This section follows a search among 10 crystals that contain nitrogen for a minimum direct gap of 1.589 eV, within 0.090 eV, in which the candidates are calculated one at a time with PBE in Elk. The crystal structures used here had been relaxed beforehand with PBEsol.

What is known in advance is the mean atomic mass of each candidate, set out below.

```
candidate     structure  mean atomic mass (u)
Ba2BrN             R-3m                  92.1
Ca2NCl             R-3m                  32.4
ScInN2            P-3m1                  46.9
SnNF       half-Heusler                  50.6
Sc3InN4          P4/mmm                  38.2
ScAlN2             R-3m                  25.0
Sc3InN4            C2/m                  38.2
GaN           rock salt                  41.9
BaSrBrN             R3m                  79.7
Al2GaInN4          P2/m                  36.8
```

Earlier results for crystals that contain nitrogen show that those with a higher mean atomic mass mostly have a smaller minimum direct gap. This guides the choice among the candidates. We begin with ScInN2, for which the calculation gives 1.170 eV. The value is below the target, and the next candidate is therefore Al2GaInN4, whose mean atomic mass of 36.8 u is lower. Its result is 1.626 eV. With this value inside the tolerance, the crystal in question has been found.